# Picking one of the silver-doped crystals by its change in volume per atom

Out of 10 silver-doped crystals, I wanted one whose change in volume per atom came to 1.001 % within 0.100 %. I ran SevenNet-0 calculations in SevenNet, one candidate after another. For each candidate, the distance to the site's neighbours from earlier calculations is shown in the table.

| candidate | crystal structure | defect | mean distance to neighbours (Å) |
|---|---|---|---|
| CdZnS2 | P3m1 | Ag-doped, cell of 36 atoms | 2.52 |
| In2S3 | R-3c | Ag-doped, cell of 40 atoms | 2.68 |
| Mg6AlSn | P-6m2 | Ag-doped, cell of 24 atoms | 3.09 |
| LiNbO3 | R3c | Ag-doped, cell of 40 atoms | 2.47 |
| Ta2O5 | C2/c | Ag-doped, cell of 28 atoms | 2.11 |
| Ni | fcc | Ag-doped, cell of 27 atoms | 2.53 |
| TiSiO4 | Cmmm | Ag-doped, cell of 24 atoms | 2.13 |
| ZnSe | wurtzite | Ag-doped, cell of 36 atoms | 2.62 |
| MgCuO2 | P2_1/m | Ag-doped, cell of 32 atoms | 2.38 |
| TiNbRu2 | Heusler | Ag-doped, cell of 32 atoms | 2.84 |

I relied on a trend seen in earlier results for silver-doped crystals: a larger distance to the site's neighbours mostly came with a smaller change in volume per atom.

My first pick was Ag-doped CdZnS2, with a result of -0.501 %.

Too low, so I moved to a smaller distance to the site's neighbours and tried Ag-doped MgCuO2, whose distance to the site's neighbours is 2.38 Å. The result was 0.932 %.

That was within the tolerance of the target, so this crystal was the one I was looking for.